Take ZnCdO2 (I4_1/amd). Which pressure gives it a lattice parameter a of 4.519 Å, to within 0.005 Å? We'll find out by running PBEsol in VASP 6.6.1. We can't pick any setting we like. We can run at 0, 2.5, 5 and 10 GPa, and only there.

We start at 5 GPa. That gives 4.508 Å.

Right now we are too low. Here is the physics: pressure usually shortens the lattice parameters. That points to 0 GPa. The result is 4.560 Å.

We know it's between 0 GPa and 5 GPa. Try 2.5 GPa. That gives 4.533 Å.

Between 2.5 GPa and 5 GPa there is nothing else to try. The target 4.519 Å lies between them, yet both results miss the tolerance. We report 5 GPa, with 4.508 Å, as the closest. A straight line between the two suggests 3.9 GPa.